# Finding the strain along [001] under uniaxial stress that gives LaAlO3 (cubic perovskite) a chosen density

What strain along [001] under uniaxial stress brings the density of LaAlO3 (cubic perovskite) to 6.64 g/cm³? We accept anything within 0.01 g/cm³ and find it with MS2 calculations in VASP 6.6.1. The settings we can run are -3, -2, -1 and 0 %, and those are the only ones available to us.

First we try 0 %. The result is 6.61 g/cm³. The value so far is too low. We know that stretching a crystal usually lowers its density, so the next setting should be on the side this points to. That is -1 %, and it gives 6.64 g/cm³. That is within the tolerance, and the search stops after two runs.